**Screening crystals that contain phosphorus for a target Debye temperature**

The question addressed is which of 10 crystals that contain phosphorus reaches a Debye temperature of 308.1 K, within 10.0 K. The Debye temperature is obtained candidate by candidate from PET-OMAD-S+D3(BJ) calculations in UPET.

Values of the volume per atom from earlier calculations are listed below for all candidates.

```
candidate          volume per atom (Å³)
AlGaPN (P3m1)                      14.6
In4As3P (Amm2)                     26.7
Ga5In2P7 (R3m)                     21.0
Al3GaSbAs2P (Pm)                   22.9
Al5As2P3 (I-4m2)                   20.8
In5As2P3 (Imm2)                    25.7
Al5As2P3 (R3m)                     20.8
Al2B2AsP3 (Amm2)                   15.8
In6SbAs3P2 (P31m)                  27.3
InP (zinc blende)                  24.7
```

Among crystals that contain phosphorus, a larger volume per atom has in earlier results mostly gone with a lower Debye temperature, and the selection is guided accordingly. In4As3P is calculated first. Its Debye temperature is 242.8 K. Since the result is too low, the search moves to a smaller volume per atom. The candidate InP, whose volume per atom is 24.7 Å³, gives 288.6 K. A linear estimate from the two latest results gives a volume per atom of approximately 23.8 Å³. Of the candidates not yet calculated, Al3GaSbAs2P lies nearest at 22.9 Å³, and it yields 339.8 K. On the basis of the results so far and the rule that guided the search, the wanted crystal should have a volume per atom between 22.9 Å³ and 24.7 Å³. None of the remaining untried candidates lies in that range, so the search ends here without a match. The closest result was that of InP, with 288.6 K.